# Volume per atom of LiCl (rock salt) as a function of share of Li replaced by Na

The aim of this series of runs is to find the share of Li replaced by Na at which the volume per atom of LiCl (rock salt) reaches 16.40 Å³, within 0.30 Å³. Each run is a PBEsol calculation in Quantum ESPRESSO. Runs can be carried out at 0, 25, 50, 75 and 100 % and at no other settings.

At 50 %, the starting point, the calculation yields 19.46 Å³. Being too high, this first value calls for a second run to find the direction. At 25 % the result is 17.96 Å³. Moving in the same direction as before, since the previous step fell short, the next run at 0 % yields 16.22 Å³. The result falls within the tolerance around the target 16.40 Å³, which ended the search after three runs. An interpolation between the runs places the setting for exactly 16.40 Å³ at about 2.6 %.